**A crystal among crystals of space group R3 that contain oxygen with the target lattice parameter a**

I went looking among 10 crystals of space group R3 that contain oxygen for one with a lattice parameter a of 5.8882 Å (tolerance 0.0300 Å), running SIESTA with AM05 on one candidate after another. These are the candidates, each with its known mean atomic mass:

| candidate | mean atomic mass (u) |
|---|---|
| La2YScO6 | 51 |
| LaY2ScO6 | 46 |
| Sc3GaO6 | 30 |
| Cd2GeSnO6 | 51 |
| Zn2GeSnO6 | 42 |
| Li2BiAsO6 | 39 |
| Li2BiPO6 | 35 |
| Y3ScO6 | 41 |
| Ti2FeRuO6 | 35 |
| Li2BiSbO6 | 44 |

Earlier results for crystals of space group R3 that contain oxygen show that those with a higher mean atomic mass mostly have a larger lattice parameter a, so I used that to guide my choice.

First up was LaY2ScO6, at 5.7856 Å.

As the last result was too low, the search moved to a higher mean atomic mass and took La2YScO6 (51 u), giving 5.8727 Å.

That makes this the crystal I was after, matching 5.8882 Å closely enough.